Which of 8 crystals of space group P6_3/mmc has a formation energy of −3.01 eV/atom, within 0.08 eV/atom? To find out, the formation energy was calculated for one candidate after another with r2SCAN+D3(BJ) in the unnamed plane-wave code. The table below lists the mean nearest-neighbour distance of each candidate, taken from earlier calculations.

| candidate | mean nearest-neighbour distance (Å) |
|---|---|
| HfP | 2.577 |
| InS | 2.520 |
| SiO2 | 1.600 |
| InTe | 2.813 |
| MoS2 | 2.400 |
| LiTaO2 | 2.100 |
| LaTe2 | 3.211 |
| InSe | 2.643 |

Earlier results for crystals of space group P6_3/mmc show that those with a larger mean nearest-neighbour distance mostly have a higher formation energy, and this was used to guide the choice of candidates.

First, InS was calculated, and the result is −0.76 eV/atom.

The value is above the target, so the next candidate has a smaller mean nearest-neighbour distance. This is SiO2 (1.600 Å), which gives −3.00 eV/atom.

Since this is within the tolerance, the search ended here with the crystal that was being looked for, having needed two runs.